**Films that contain gallium: locating a crystal with a chosen ionisation energy**

We search 10 films that contain gallium for an ionisation energy of 5.337 eV. The tolerance is 0.040 eV. Candidates are calculated one after the other with PBE in the unnamed code. The table lists the band gap of each candidate, taken from earlier calculations.

```
candidate,crystal structure,film,band gap (eV)
Ga3Sb2P(010),Imm2,12.7 Å,0.241
AlGaIn3Sb3N2(010),Cm,6.0 Å,0.251
GaInSbAs(11-20),R3m,4.4 Å,1.288
Al2GaIn2P5(11-20),R3m,4.0 Å,2.055
AlGaIn2P4(010),Cm,8.1 Å,1.423
Ga3InN4(010),Cm,6.6 Å,1.170
GaSb(110),zinc blende,13.2 Å,0.394
Ga4SbAs2P(010),Cm,4.1 Å,1.448
AlGa4P5(100),Imm2,5.8 Å,0.533
Ga3SbAs2(11-20),P3m1,6.3 Å,0.294
```

For films that contain gallium, band gap and ionisation energy mostly rise together in earlier results. A larger band gap therefore suggests a higher ionisation energy.

The search begins with GaSb(110), which gives 4.479 eV.

Below the target, the search moves to a larger band gap and takes Ga4SbAs2P(010) (1.448 eV). This gives 5.191 eV.

Since the value is too low, we try Al2GaIn2P5(11-20). Its band gap of 2.055 eV is larger. The result is 5.715 eV.

The search ended without a match. The results so far and the search rule place the wanted band gap between 1.448 eV and 2.055 eV. No untried candidate falls in that range. The closest result was that of Ga4SbAs2P(010), at 5.191 eV.